Our goal is a crystal with a volume per atom of 22.92 Å³, allowing 0.80 Å³ either way. There are 10 crystals of space group I-4m2 to choose from, and each calculation, done with AM05 in VASP, covers one of them.

To guide the choice, we use the mean atomic mass, which is known for all candidates:

| candidate | mean atomic mass (u) |
|---|---|
| GeSb2Te4 | 118 |
| Zn5Se2S3 | 58 |
| Al2InAs3 | 66 |
| GeBi2Te4 | 143 |
| GeSb2S4 | 63 |
| AlGa4N5 | 38 |
| AlGa2As3 | 65 |
| B3PN2 | 15 |
| Cd5Se2S3 | 82 |
| GeBiAsTe4 | 124 |

This trend holds for crystals of space group I-4m2 in earlier results: a higher mean atomic mass mostly comes with a larger volume per atom. It helps us decide which candidate to try.

As a first try we take Cd5Se2S3. The calculated volume per atom is 26.40 Å³. Too high a result points to a lower mean atomic mass, and Al2InAs3, at 66 u, is calculated next, yielding 24.65 Å³. Using a linear estimate through the last two points, we aim for a mean atomic mass of about 50 u. That leads us to Zn5Se2S3, with 58 u, and the result is 20.62 Å³. A linear estimate from the last two results suggests a mean atomic mass of roughly 63 u. We take GeSb2S4, whose mean atomic mass of 63 u is nearest, and get 22.56 Å³. The result is close enough, so the search can stop here with this crystal.